This workflow looks for the strain along [001] under uniaxial stress that brings the transverse strain of HfTi2 (C2/m) to 0.770 %, allowing a deviation of 0.070 %, and answers the question with r2SCAN calculations in the unnamed code. The available settings are -2.4, -1.2, +1.2 and +2.4 %, and runs at any other setting are not possible.

Starting at +1.2 %, the workflow obtains −0.353 %.
The value obtained so far is too low. Because a crystal that is stretched in one direction usually shrinks across it, the search moves to −2.4 %, which gives 0.728 %.
This result lies within the tolerance around the target of 0.770 %, so the search stops here after two runs.